The question is which of 13 sheets that contain indium has a band gap of 0.276 eV, within 0.050 eV. The band gap is calculated with PBE+D3(BJ) in Quantum ESPRESSO, one candidate at a time. For each candidate, the mean nearest-neighbour distance is known from earlier calculations and appears in the following table.

```
candidate                             form  mean nearest-neighbour distance (Å)
GaInSe2      turned 180°, Se over a hollow                               2.5747
GaInSeS             turned 180°, Se over S                               2.5126
InSbSe3                       single layer                               2.7705
GaInS2                 parallel, S over In                               2.4456
InAgCl4                           2 layers                               2.5601
In2SeS           parallel, S over a hollow                               2.5960
InCuTe2                           3 layers                               2.7940
InSb3Te3Se3                   single layer                               2.8457
In3Te4                            2 layers                               2.9423
InS              parallel, S over a hollow                               2.5316
InSbTe2S                      single layer                               2.8458
In2S3                             3 layers                               2.5806
InTe               turned 180°, Te over In                               2.8238
```

Earlier results for sheets that contain indium show that those with a larger mean nearest-neighbour distance mostly have a smaller band gap, and this guides the choice of candidates.

1. First, GaInS2 is calculated, giving a band gap of 1.419 eV.
2. With the result above the target, the search moves to a larger mean nearest-neighbour distance and takes InCuTe2 (2.7940 Å), which gives 0.253 eV.

The search therefore ends here, with this crystal as the one sought.